For CoRh (P3m1), the biaxial strain in the (0001) plane is sought at which its Fermi velocity comes to 3.10 ×10⁵ m/s, within 0.02 ×10⁵ m/s, by means of PBEsol calculations performed with GPAW 26.7.0. Calculations are available only at -2.4, -1.2, 0, +1.2 and +2.4 %, so the answer can be given only in terms of these settings.

The first run, at 0 %, gives 2.98 ×10⁵ m/s.

This value is below the target, and to find out which way to proceed a second run is made at -1.2 %, which gives 3.07 ×10⁵ m/s.

Since the step moved towards the target but did not reach it, the next run goes further in the same direction, to -2.4 %, and returns 3.16 ×10⁵ m/s.

The search ends without a setting that meets the tolerance. The target of 3.10 ×10⁵ m/s lies between the results at the neighbouring settings -2.4 % and -1.2 %, yet neither comes close enough, the nearer being -1.2 % with 3.07 ×10⁵ m/s. A straight line between the two results would reach the target at about -1.6 %.

All of the calculations mentioned in this section are gathered in the following table, which preserves the order in which they were made.

| strain (%) | mean Fermi velocity (×10⁵ m/s) |
|---|---|
| 0 | 2.98 |
| -1.2 | 3.07 |
| -2.4 | 3.16 |